A search among crystals that contain calcium for a crystal with a given minimum direct gap

The question is which of 12 crystals that contain calcium has a minimum direct gap of 1.36 eV, within 0.20 eV. We calculate the minimum direct gap for one candidate at a time, with PBE in VASP. For each candidate, the volume per atom is known from previous calculations, as listed here.

```
candidate              volume per atom (Å³)
CaLi2GeO4 (I-42m)                     11.37
CaH2 (fluorite)                       13.35
Ba3CaNb2O9 (P6_3/mmc)                 15.92
CaZnF4 (I4_1/a)                       13.39
BaCaZr2O6 (Fm-3m)                     14.66
CaWO4 (I4_1/amd)                      15.62
CaAs2O6 (P-31m)                       12.01
CaMgSO (Pmmm)                         18.98
Ca2MgTeO6 (Fm-3m)                     12.22
CaSc2Si2 (P4mm)                       29.89
CaSnS2 (R-3m)                         24.49
Ca2Ge (antifluorite)                  31.22
```

The choice is guided by earlier results for crystals that contain calcium. In those, crystals with a larger volume per atom mostly show a smaller minimum direct gap.

1. We begin with CaZnF4. Result: 5.10 eV.
2. That is too high, so a crystal with a larger volume per atom is next: CaSc2Si2, with a volume per atom of 29.89 Å³. It gives 0.54 eV.
3. Since we are below the target, we move to a smaller volume per atom. CaSnS2, at 24.49 Å³, gives 1.27 eV.

This value matches the target of 1.36 eV, so the crystal is the one sought, and we stop here.